Finding the biaxial strain in the (001) plane at which the volume per atom of Ba2YCu3O8 (P4/mmm) is 12.01 Å³, within 0.02 Å³, took several r2SCAN calculations in VASP 6.6.1, which I describe below. The settings open to us are -3, -2, -1 and 0 %, and no other values can be run.

I started at 0 % and got 12.32 Å³. The value so far was too high, and since stretching a crystal usually gives it more volume, the next setting had to lie on the side that corrects this. I chose -2 %, which gave 12.02 Å³. Since this lies within the tolerance, the search was complete after two runs.